This entry searches 12 crystals that contain titanium for one whose mean nearest-neighbour distance is 2.165 Å to within 0.030 Å. Candidates are calculated one after another with PET-OMat-S, using UPET.

The following table lists the candidates with the mean atomic mass of each, taken as known.

| candidate | mean atomic mass (u) |
|---|---|
| Ti3Sn (Pmmn) | 65.58 |
| TiNbSiC (R3m) | 45.22 |
| Ti2CN (R-3m) | 30.44 |
| Ti2TaNbSi8 (Pmm2) | 49.52 |
| Ti3Ta2VN6 (Amm2) | 53.37 |
| TiCoO3 (R-3) | 30.96 |
| Hf3TiN4 (Pm-3m) | 79.92 |
| Ti2TaN3 (R32) | 53.12 |
| TiNbAl2 (I4/mmm) | 48.68 |
| Ti2FeSeS2 (C2) | 49.11 |
| TiTa3Si4 (Pm-3m) | 87.88 |
| TiNbO4 (Pmn2_1) | 34.13 |

For crystals that contain titanium, earlier calculations indicate that where the mean atomic mass is higher, the mean nearest-neighbour distance is mostly larger as well. This trend steers the search. First to be calculated is Ti2TaNbSi8, which comes out at 2.519 Å. Since the result lies above the target, the next candidate should have a lower mean atomic mass. The crystal Ti2CN, with 30.44 u, gives 2.145 Å. The value is close enough to the target of 2.165 Å, so the search ends with this crystal.